# Screening crystals that contain tin by Young's modulus

Goal: among 12 crystals that contain tin, find one with a Young's modulus of 113 GPa, within 9 GPa. Young's modulus is calculated one candidate at a time with MACE-MPA-0 in MACE.

Earlier calculations supply volume per atom for all candidates, listed below.

| candidate | volume per atom (Å³) |
|---|---|
| AuSn (NiAs type) | 23.848 |
| HfCd4SnO8 (P2/m) | 13.290 |
| BaSnO3 (R-3) | 16.900 |
| SiGe2SnO8 (P-1) | 9.936 |
| Li4Au2SnPb (R3m) | 18.081 |
| ZrHfSn2O8 (Pmmm) | 12.850 |
| CuAuSi4Sn4 (C2) | 20.850 |
| LiAu2Sn2Pb (R3m) | 25.026 |
| SnPb3S4 (Cmmm) | 26.721 |
| CuPtSn2 (Pnnm) | 20.067 |
| Si2SnPbO8 (Pm) | 10.724 |
| Si9Sn5 (Imm2) | 25.045 |

Among crystals that contain tin, earlier results link a larger volume per atom to a lower Young's modulus in most cases. The search uses this to pick the next candidate.

Starting with LiAu2Sn2Pb, the Young's modulus comes out as 36 GPa. Result too low. Next candidate CuPtSn2, volume per atom 20.067 Å³, smaller than before. Result 89 GPa. From a linear estimate, the target lies at a volume per atom of about 17.821 Å³. Li4Au2SnPb has 18.081 Å³ and yields 52 GPa. Li4Au2SnPb moves away from the target despite its volume per atom. The rule of thumb is only rough. Result too low. Next candidate HfCd4SnO8, volume per atom 13.290 Å³, smaller than before. Result 118 GPa. This crystal meets the target within tolerance. The search stops here.